Among 15 crystals that contain titanium, the aim is one with a minimum direct gap of 1.28 eV, within 0.06 eV. Candidates are calculated one after another with PW91 in VASP. Earlier calculations already give the formation energy of every candidate. They are listed below.

```json
[
  {"candidate": "ZrTiPb2O6 (Pmm2)", "formation energy (eV/atom)": -2.487},
  {"candidate": "ZrTiPb2O6 (Amm2)", "formation energy (eV/atom)": -2.500},
  {"candidate": "BaTiO3 (Amm2)", "formation energy (eV/atom)": -3.209},
  {"candidate": "TiNiGe (half-Heusler)", "formation energy (eV/atom)": -0.696},
  {"candidate": "SrCaTiSnO6 (Pmmm)", "formation energy (eV/atom)": -2.705},
  {"candidate": "TiNiSn (half-Heusler)", "formation energy (eV/atom)": -0.542},
  {"candidate": "BaTiCO (P3m1)", "formation energy (eV/atom)": -1.225},
  {"candidate": "ZrTiPb2O6 (P4mm)", "formation energy (eV/atom)": -2.495},
  {"candidate": "ZrTiO4 (P-4m2)", "formation energy (eV/atom)": -3.206},
  {"candidate": "ZrHfTiO6 (P3m1)", "formation energy (eV/atom)": -3.289},
  {"candidate": "HfTiPb2O6 (Amm2)", "formation energy (eV/atom)": -2.540},
  {"candidate": "BaTiO3 (cubic perovskite)", "formation energy (eV/atom)": -3.200},
  {"candidate": "TiSnPb2O6 (Pmm2)", "formation energy (eV/atom)": -1.919},
  {"candidate": "HfTiO4 (P4/nbm)", "formation energy (eV/atom)": -3.346},
  {"candidate": "BaTiO3 (P4mm)", "formation energy (eV/atom)": -3.208}
]
```

In earlier results for crystals that contain titanium, the minimum direct gap was mostly smaller where the formation energy was higher. I took this as the guide for the search.

BaTiO3 (Amm2) comes first. The calculation gives 2.68 eV. That is too high, so the next candidate has a higher formation energy: BaTiCO, at -1.225 eV/atom. It gives 1.29 eV. This crystal is the one being sought, so the search ends after two runs.